The aim is to find, among 9 crystals of space group I4_1/a, one with a maximum zone-centre phonon frequency without LO shift of 1095.3 cm⁻¹ (tolerance 20.0 cm⁻¹). Each candidate is calculated in turn with MACE-MPA-0 in MACE 0.3.16. The known mean atomic mass of each candidate:

| candidate | mean atomic mass (u) |
|---|---|
| HfTaO4 | 70.57 |
| CeAsO4 | 46.51 |
| LuNbO4 | 55.31 |
| K2Si2O5 | 23.82 |
| ZnAu2O4 | 74.76 |
| LuSbO4 | 60.12 |
| LaNbS4 | 60.01 |
| In4Au | 131.25 |
| ScTaO4 | 48.32 |

For crystals of space group I4_1/a, earlier results mostly pair a higher mean atomic mass with a lower maximum zone-centre phonon frequency without LO shift, and this guides the search.

The search begins with ZnAu2O4, at 569.9 cm⁻¹. Since the value is too low, we pick K2Si2O5 with its lower mean atomic mass (23.82 u) and obtain 1094.7 cm⁻¹. That is within tolerance. This crystal is the one looked for, and the search ends.